Target mean nearest-neighbour distance in crystals of space group R3m that contain nitrogen

Among 10 crystals of space group R3m that contain nitrogen, one with a mean nearest-neighbour distance of 2.163 Å, within 0.020 Å, is sought. The mean nearest-neighbour distance is obtained with PET-OMat-S in UPET, one candidate per run. For each candidate, the mean atomic mass is available in advance:

| candidate | mean atomic mass (u) |
|---|---|
| SiGe4SnN8 | 39.2 |
| ScBN2 | 20.9 |
| Hf2Ti2N3 | 70.7 |
| HfTiN2 | 63.6 |
| ScAl2GaN4 | 28.1 |
| GaIn6As6N | 87.3 |
| In4As2PN | 81.8 |
| ScGaN2 | 35.7 |
| Hf2TaNbC2N2 | 85.4 |
| Sc2Ga2InN5 | 41.4 |

Among crystals of space group R3m that contain nitrogen, a higher mean atomic mass has mostly gone with a larger mean nearest-neighbour distance in earlier results. The choice of candidates follows this trend.

The first candidate is SiGe4SnN8, with a mean nearest-neighbour distance of 1.917 Å. To bring the value up, Hf2Ti2N3 is calculated next, with a higher mean atomic mass of 70.7 u. It yields 2.174 Å. This crystal is the one that was looked for, and the search ends here.